# Search over pressure for a prescribed volume per atom of KBr (rock salt)

Using MACE with MACE-MPA-0, we determined which pressure brings the volume per atom of KBr (rock salt) to 32.299 Å³, allowing a deviation of 0.300 Å³. Runs are available at 0, 1, 2 and 3 GPa and at no other settings.

We began at 0 GPa, which yields 37.500 Å³. The value obtained so far is too high. Since pressure lowers the volume per atom, the next run was made at 2 GPa, which gives 33.712 Å³. From the last two runs, a linear estimate puts the target at approximately 2.7 GPa. At 3 GPa, the closest available setting, the value is 32.299 Å³. This meets the target of 32.299 Å³: at 3 GPa, the value is 32.299 Å³. In total, three runs were required.